The density of GaP (zinc blende) depends on the strain along [111] under uniaxial stress, and MACE-MPA-0 runs in MACE 0.3.16 are used to find where it reaches 4.044 g/cm³, within 0.004 g/cm³. Only the settings -2, -1, 0, +1 and +2 % are supported for runs.

The first run, at 0 %, gives 4.004 g/cm³. The current value is too low. Since stretching a crystal usually lowers its density, the next run uses -1 %, which gives 4.025 g/cm³. Drawing a straight line through the last two results puts the target near -1.9 %. The next run uses -2 % and gives 4.046 g/cm³. The target of 4.044 g/cm³ is met within the tolerance after three runs.